Searching crystals of space group R-3m that contain sulfur for a chosen minimum direct gap

This example searches 10 crystals of space group R-3m that contain sulfur for a minimum direct gap of 1.53 eV, within 0.09 eV. Using Quantum ESPRESSO with rev-vdW-DF2, we calculate the candidates one by one.

For each candidate we already know the mean atomic mass, as the following table shows.

| candidate | mean atomic mass (u) |
|---|---|
| La2Te2S | 113.02 |
| PdPt3S8 | 79.01 |
| AlS | 29.52 |
| Bi2Te2S | 141.04 |
| BS | 21.44 |
| GaS | 50.89 |
| ZrS2 | 51.78 |
| Sb2S3 | 67.94 |
| Bi2S3 | 102.83 |
| Pb4Bi2Te2S5 | 127.87 |

For crystals of space group R-3m that contain sulfur, a higher mean atomic mass has mostly gone together with a smaller minimum direct gap in earlier results. We use this to decide which candidate to try.

1. Our first choice is Bi2Te2S, and its minimum direct gap turns out to be 0.19 eV.
2. As the value falls short of the target, a crystal with a lower mean atomic mass is chosen next. This is PdPt3S8, at 79.01 u, and the result is 0.48 eV.
3. Below the target: a lower mean atomic mass is needed, and AlS, at 29.52 u, gives 2.48 eV.
4. A straight line through the last two results puts the target at a mean atomic mass of about 53.03 u. Of the remaining candidates, ZrS2 comes nearest, with 51.78 u, and gives 1.47 eV.

That is close enough to 1.53 eV, and the search ends with this crystal.